## Selection of crystals of three elements by formation energy

Among 14 crystals of three elements, one with a formation energy of -2.1040 eV/atom, within 0.1000 eV/atom, was sought. Each candidate was calculated in turn with LDA in VASP. For each candidate, the mean nearest-neighbour distance from earlier calculations is given here.

```json
[
  {"candidate": "WTeS (P6_3mc)", "mean nearest-neighbour distance (Å)": 2.505},
  {"candidate": "HfGe3O8 (C2/m)", "mean nearest-neighbour distance (Å)": 1.897},
  {"candidate": "Li2AgAu5 (C222)", "mean nearest-neighbour distance (Å)": 2.759},
  {"candidate": "Zr3Ga3In2 (P-6m2)", "mean nearest-neighbour distance (Å)": 2.860},
  {"candidate": "InCuI4 (P-3m1)", "mean nearest-neighbour distance (Å)": 2.881},
  {"candidate": "InAuSn (Cm)", "mean nearest-neighbour distance (Å)": 2.817},
  {"candidate": "HfSnO4 (Cmmm)", "mean nearest-neighbour distance (Å)": 2.058},
  {"candidate": "NiCu2Sn (Pm)", "mean nearest-neighbour distance (Å)": 2.549},
  {"candidate": "Al8NiAg7 (Pm-3m)", "mean nearest-neighbour distance (Å)": 2.641},
  {"candidate": "Li2Ge2O5 (Ccc2)", "mean nearest-neighbour distance (Å)": 1.763},
  {"candidate": "Nb4AlN5 (R-3m)", "mean nearest-neighbour distance (Å)": 2.126},
  {"candidate": "MgCdSe2 (P3m1)", "mean nearest-neighbour distance (Å)": 2.566},
  {"candidate": "LiPdSn2 (Heusler)", "mean nearest-neighbour distance (Å)": 2.864},
  {"candidate": "SrPtAs (P6_3/mmc)", "mean nearest-neighbour distance (Å)": 2.718}
]
```

Among crystals of three elements, a larger mean nearest-neighbour distance mostly went with a higher formation energy in earlier results, and the search made use of this. Nb4AlN5 was taken as the first candidate. Its formation energy was -1.4150 eV/atom. To bring the value down, a smaller mean nearest-neighbour distance was needed. Li2Ge2O5, with a mean nearest-neighbour distance of 1.763 Å, came next and gave -2.1611 eV/atom. With this, the crystal matching -2.1040 eV/atom had been found, after two runs.